A search of crystals that contain magnesium for a specified formation energy

We screen 15 crystals that contain magnesium for a formation energy of -0.479 eV/atom, allowing 0.100 eV/atom, with sequential PBE calculations in SIESTA. The table below lists the mean atomic mass, which we know in advance for all candidates.

| candidate | mean atomic mass (u) |
|---|---|
| Mg2Cd2SeS3 (P3m1) | 56.07 |
| MgZnRh4O8 (F-43m) | 44.95 |
| MgZn3SeS3 (Pm) | 49.45 |
| MgZn2O3 (Imm2) | 33.84 |
| Mg2InTl (F-43m) | 91.95 |
| Sr2MgBiO6 (Fm-3m) | 50.45 |
| LiMg7 (P-6m2) | 22.13 |
| MgVSO2 (P4/mmm) | 27.86 |
| Mg2ZnAg3 (R-3m) | 72.93 |
| Li2Mg2Pb2O5 (P-3m1) | 50.63 |
| MgSnAs2 (R3m) | 73.21 |
| MgZnSn2O6 (R3) | 42.31 |
| MgZnO2 (Pmn2_1) | 30.42 |
| MgSiO3 (C2/c) | 20.08 |
| Mg4SiGeO8 (P3m1) | 23.28 |

We select candidates using earlier results for crystals that contain magnesium, in which a higher mean atomic mass mostly accompanies a higher formation energy.

1. The first candidate is MgZnSn2O6, whose formation energy comes out at -1.760 eV/atom.
2. A higher mean atomic mass should raise the result, so we calculate Mg2ZnAg3, with 72.93 u, and find -0.146 eV/atom.
3. To bring the value down, we move to Mg2Cd2SeS3, which has a lower mean atomic mass (56.07 u). Its result is -1.026 eV/atom.

The search ends here without a match. Taken together with the rule that guides the search, the results so far place the wanted crystal at a mean atomic mass between 56.07 u and 72.93 u, yet none of the untried candidates lies in that range. The closest result is that of Mg2ZnAg3, with -0.146 eV/atom.